At which pressure does the lattice parameter a of Cu2PI (P-6m2) come to 4.02 Å, within 0.01 Å? To answer this, PBE+D3(BJ) calculations are run in VASP 6.6.1 at several settings. Runs are available only at the following settings: 0, 1.5, 3 and 6 GPa.

The starting point is 0 GPa, and the result there is 4.04 Å.

The current result is too high. Since pressure usually shortens the lattice parameters, the next setting is chosen on the side that corrects this, which is 1.5 GPa. It gives 4.02 Å. The search is complete after two runs, because this value is within the tolerance.